The strain along [001] under uniaxial stress at which Bi4Te3Se2S (Pm) attains a given band gap

At what strain along [001] under uniaxial stress does the band gap of Bi4Te3Se2S (Pm) come to 0.484 eV, within 0.006 eV? This is settled by calculations with revPBE in GPAW. The geometries come from an earlier relaxation with PBE+D3(BJ). No settings other than -3, -2, -1 and 0 % were accessible to the calculations.

The search starts at 0 %, which gives 0.569 eV. The value from the first run, made at an extreme setting, exceeds the target. With the search thus confined to one side, -1 % follows and gives 0.523 eV.

A linear estimate from the last two runs puts the target near -1.8 %. The closest setting available is -2 %, which gives 0.484 eV. This is close enough to the target, and three runs suffice.